The minimum direct gap of crystals of three elements: a screening for a specified value

The question is which of 12 crystals of three elements has a minimum direct gap of 2.469 eV, within 0.100 eV. The minimum direct gap is calculated for one candidate at a time with SCAN in GPAW. The underlying structures are those obtained from an earlier relaxation with PBEsol. The following table lists the candidates with their previously known mean atomic mass.

| candidate | structure | mean atomic mass (u) |
|---|---|---|
| GaInP2 | P-4m2 | 61.62 |
| SiGeO4 | Cmmm | 27.45 |
| TaNbN2 | Imm2 | 75.47 |
| HfTiO4 | Cmmm | 48.39 |
| Li4SnO4 | P-1 | 23.39 |
| MgZnTe2 | P3m1 | 86.22 |
| HfGeO4 | Cmmm | 52.52 |
| Hf3GeO8 | P-4m2 | 61.34 |
| Pb2SeS | R-3m | 131.36 |
| MgSiN2 | R3m | 20.10 |
| Li8SnO6 | R-3 | 18.01 |
| YGa5N6 | Cm | 43.46 |

For crystals of three elements, the minimum direct gap is mostly smaller where the mean atomic mass is higher, according to earlier results. This relation informs the selection. The search starts with GaInP2, for which the calculation gives 1.375 eV. Because the result lies below the target, the choice falls on a crystal with a lower mean atomic mass, namely SiGeO4 (27.45 u). The calculated value is 3.722 eV. A linear estimate through the last two points indicates a mean atomic mass of about 45.69 u for the target. The remaining candidate nearest to this is YGa5N6, at 43.46 u, which gives 2.258 eV. After three runs, the search ends without a crystal at the target of 2.469 eV. The results obtained and the search rule place the expected mean atomic mass between 27.45 u and 43.46 u, but no candidate that remains untested lies in that range. The nearest value was recorded for YGa5N6, at 2.258 eV.